For MnCuO2 (P-1), the volume per atom should reach 11.003 Å³, give or take 0.020 Å³. The setting varied is the biaxial strain in the (100) plane, and each run uses vdW-DF-cx in SIESTA. Runs are available only at the following settings: -1.2, 0, +1.2 and +2.4 %.

At +1.2 %, the starting point, the result is 11.262 Å³.

At this point the value is too high. We know that stretching a crystal usually gives it more volume. Following that, the next choice is -1.2 %, and the result is 11.015 Å³. The result lies within the tolerance, and the search is finished.